Target: an in-plane stress of 2.39 GPa within 0.30 GPa for Zr5CuPb3 (P6_3/mcm). Variable: biaxial strain in the (0001) plane. Calculations: MACE-MPA-0, MACE. Restriction: the setting is limited to -1, -0.5, +0.5 and +1 %.

At -1 %, the first run gives -2.67 GPa. It is known that more stretching needs more tensile stress. With the value too low, the search moves to +0.5 %, which gives 1.26 GPa.

The last two runs, joined by a straight line, put the target near +0.93 %. Run at +1 %, the closest available: 2.47 GPa. This is within the tolerance, and the search ends.